We want to find the pressure at which Al2O3 (R-3c) has a minimum direct gap of 8.291 eV, allowing 0.020 eV either way. Each run is a calculation with HSE06@PBE in GPAW. Before these calculations, the crystal structures had been relaxed with a different method, PBEsol. Runs are available at 0, 1.5, 3, 4.5 and 6 GPa and at no other settings.

Our starting point is 0 GPa, which gives 7.978 eV. The value from the first run, made at the end of the range, is too low. The remaining settings all lie on one side, so 3 GPa comes next. It yields 8.136 eV. A linear estimate from the last two runs points to about 5.9 GPa. The nearest setting available is 6 GPa, and there the result is 8.279 eV. That is within the tolerance, and no further runs are needed.